# A target effective electron mass among crystals that contain cadmium

Among 9 crystals that contain cadmium, one with an effective electron mass of 0.157 mₑ is sought, within 0.003 mₑ. The effective electron mass comes from PBEsol runs in GPAW, one candidate after the other. Before these calculations, each structure was relaxed with PBE. Known values of the band gap, from earlier calculations:

```
candidate      structure  band gap (eV)
MgCd3Te4            Amm2            0.8
MgZn2CdTe4          P3m1            0.9
Zn3CdSe2S2            Pm            0.7
MgZn2CdTe2Se2       Cmm2            0.8
MgCdGe2O6             R3            2.1
Mg2ZnCdTe4            P1            1.2
MgCd3S4             Amm2            1.3
Zn3CdTe3S           Pmm2            0.5
ZnCd2TeSe2          Imm2            0.3
```

For crystals that contain cadmium, earlier results link a larger band gap to a larger effective electron mass in most cases, which helps pick the next candidate.

First: Zn3CdSe2S2. Result: 0.101 mₑ. The last result is too low. A larger band gap points to MgCd3S4 (1.3 eV), which gives 0.148 mₑ. The result falls short of the target, so a crystal with a larger band gap follows. MgCdGe2O6, with 2.1 eV, gives 0.235 mₑ. The search stops here. Judging by the results and the rule that guided the search, a crystal with 0.157 mₑ should have a band gap from 1.3 eV to 2.1 eV. No candidate still untried has a band gap in that window. The closest was MgCd3S4, with 0.148 mₑ.